The target is a formation energy of -0.638 eV/atom within 0.020 eV/atom. Candidates are 9 crystals that contain zinc, calculated successively with r2SCAN in the unnamed plane-wave code. Already known for all candidates is the mean atomic mass, shown below.

```
candidate,structure,mean atomic mass (u)
Zn3Pt,P-6m2,98
ScZnSi,P-6m2,46
MgZn3O4,Pm-3m,36
ZnHgS2,P3m1,83
CaZn5CdNi5,P3m1,64
ZnWN2,P6_3/mmc,69
ZnCd3Hg2Te6,P3m1,131
Ta2ZnCd3N6,C2/m,71
Zr4Ti4ZnAg3,I4mm,79
```

The choice is guided by earlier results for crystals that contain zinc: those with a higher mean atomic mass mostly have a higher formation energy.

1. Ta2ZnCd3N6 is tried first, with a formation energy of -0.327 eV/atom.
2. Too high. A lower mean atomic mass is needed, so ScZnSi (mean atomic mass 46 u) is calculated, giving -0.552 eV/atom.
3. A straight line through the last two results puts the target at a mean atomic mass of about 36 u. Of the remaining candidates, MgZn3O4 (36 u) comes nearest and gives -1.894 eV/atom.

The search ends without a match. The results so far and the guiding rule place the wanted mean atomic mass between 36 u and 46 u, but no untried candidate falls in this interval. The closest result is that of ScZnSi, at -0.552 eV/atom.